Using HSE06 in VASP, we look for the biaxial strain in the (11-20) plane that brings the band gap of AlB3N4 (P3m1) to 4.880 eV, allowing a tolerance of 0.004 eV. The geometries were taken from an earlier relaxation with PBE. It should be kept in mind that the calculations were restricted to -2, -1, 0, +1 and +2 %.

Starting at 0 %, the result is 4.870 eV.

This is too low, and a single run does not show which way to go, so a second run is made at −2 %. It gives 4.881 eV.

With the result now inside the tolerance, the search ends. It required two runs in all.

An interpolation between the runs places the exact value of 4.880 eV near −1.82 %.